## Finding a crystal with a target band gap among crystals that contain potassium

The task: among 11 crystals that contain potassium, find one with a band gap of 4.527 eV, within 0.200 eV. Each candidate takes an r2SCAN+rVV10 calculation in VASP 6.6.1, run one after another. The crystal structures were relaxed beforehand with another method, PBEsol.

This table lists the known mean atomic mass of each candidate.

```
candidate           mean atomic mass (u)
KLiTa2O6 (Pmm2)                    50.39
KNaGa2O4 (C2/m)                    33.19
K2CdHgCl6 (P4/mmm)                 60.39
KScHf2O6 (Amm2)                    53.70
KHf2FeO6 (Amm2)                    54.79
CsKSnN2 (P-4m2)                    63.75
K3Li3AsP (R3m)                     30.50
KAsS2 (R-3m)                       44.53
KN3 (R-3m)                         20.28
KLaIrO4 (I4mm)                     62.03
KLaHf2O6 (Amm2)                    63.10
```

In earlier results for crystals that contain potassium, the band gap mostly falls as the mean atomic mass rises, so a higher mean atomic mass points to a smaller band gap. This guides our choice.

First comes KScHf2O6: 3.974 eV. The result is below the target, so we move to a lower mean atomic mass. The crystal KLiTa2O6, at 50.39 u, gives 2.617 eV. The rule of thumb fails for KLiTa2O6: its result moved away from the target. The mean atomic mass is not the whole story, so we go on. Since the value is too low, the next candidate has a lower mean atomic mass: KNaGa2O4 with 33.19 u, giving 3.674 eV. That is too low, so the next crystal should have a lower mean atomic mass: K3Li3AsP, with 30.50 u. It gives 1.563 eV. This is a step in the wrong direction: K3Li3AsP breaks the rule of thumb. More than mean atomic mass matters here, and we keep looking. Since the value is too low, the next candidate has a lower mean atomic mass: KN3 with 20.28 u, giving 4.556 eV. So this is the crystal we wanted, found after five runs.